Looking for the biaxial strain in the (001) plane that puts the density of La2Ga5In5Ni (I-4m2) at 6.68 g/cm³ to within 0.01 g/cm³, using SevenNet-0 calculations in SevenNet 0.13.0. The available settings are limited to -1.6, -0.8, 0, +0.8 and +1.6 %, and the answer must be sought among these.

The first run, at 0 %, gives 6.76 g/cm³. With the value too high and knowing that stretching a crystal usually lowers its density, we step over to +1.6 %. That run gives 6.68 g/cm³. That is within the tolerance, so the search stops here after two runs.